Question: which of the 9 crystals that contain oxygen has an effective electron mass of 0.16 mₑ, within 0.02 mₑ? The effective electron mass is calculated with r2SCAN in the unnamed code, one candidate at a time.

For each candidate, the minimum direct gap is already available from earlier calculations:

```
candidate          minimum direct gap (eV)
Si2GeCO8 (C2)                        5.530
Tl2PbO3 (Cmcm)                       0.437
HfSiGe2O8 (Pm)                       2.518
KLiTa2O6 (R3)                        3.461
ZnAlTlO4 (R3m)                       1.379
NaCuH2O2 (C2)                        2.659
GaIn2Cu3O6 (C2/m)                    0.820
AlInO3 (R32)                         3.546
Sc2GeSnO7 (Cm)                       4.376
```

Trend for crystals that contain oxygen from earlier results: larger minimum direct gap, mostly larger effective electron mass. The candidates are chosen accordingly.

For NaCuH2O2, the first candidate, the effective electron mass is 1.05 mₑ.

The result exceeds the target. Next: Tl2PbO3, whose minimum direct gap is smaller (0.437 eV). Result: 0.15 mₑ.

This crystal is the one sought, and the search ends.